The question here is at which biaxial strain in the (001) plane the minimum direct gap of InCuGeSe4 (I-4) reaches 0.67 eV, within 0.01 eV, and we answer it with PBEsol calculations in Quantum ESPRESSO. We're limited here, because the only settings available for a run are -2, -1, 0, +1 and +2 %.

Beginning at −1 %, the result is 0.55 eV. That is too low, and from a single run we can't tell which way to move, so the second run goes at +1 %. It gives 0.64 eV. From the last two runs, a straight line suggests about +1.7 %. So +2 % is next, being the nearest we have, and it comes out at 0.68 eV. So we have hit the target of 0.67 eV within the tolerance, and it took three runs in total.